Picking one of the crystals of space group Cmmm by its maximum zone-centre phonon frequency without LO shift

We want to find, among 13 crystals of space group Cmmm, one whose maximum zone-centre phonon frequency without LO shift is 336 cm⁻¹ to within 20 cm⁻¹. Each candidate is calculated in turn with PBEsol in Quantum ESPRESSO 7.5. Earlier calculations already give the mean nearest-neighbour distance of each candidate, as listed in the table below.

| candidate | mean nearest-neighbour distance (Å) |
|---|---|
| ScSbO4 | 2.005 |
| MgCoF4 | 1.995 |
| TaCo2Mo | 2.622 |
| ZrHfO4 | 2.086 |
| Mg3ZnSe4 | 2.680 |
| ScAsO4 | 1.886 |
| ScPO4 | 1.765 |
| SiGeO4 | 1.809 |
| Si3SnO8 | 1.808 |
| Mg5ZnSe6 | 2.690 |
| CaCdF4 | 2.229 |
| TaAl | 2.799 |
| MnFe3 | 2.405 |

To pick candidates, we rely on what earlier results for crystals of space group Cmmm show: those with a larger mean nearest-neighbour distance mostly have a lower maximum zone-centre phonon frequency without LO shift. The search begins with Mg5ZnSe6, at 229 cm⁻¹. Below target. A candidate with a smaller mean nearest-neighbour distance is taken: TaCo2Mo, mean nearest-neighbour distance = 2.622 Å, giving 267 cm⁻¹. The linear estimate from the last two results is a mean nearest-neighbour distance of about 2.499 Å, so we take MnFe3, whose mean nearest-neighbour distance of 2.405 Å is nearest among those left. It gives 334 cm⁻¹. That matches the target of 336 cm⁻¹ closely enough, and this crystal is the one the search was after.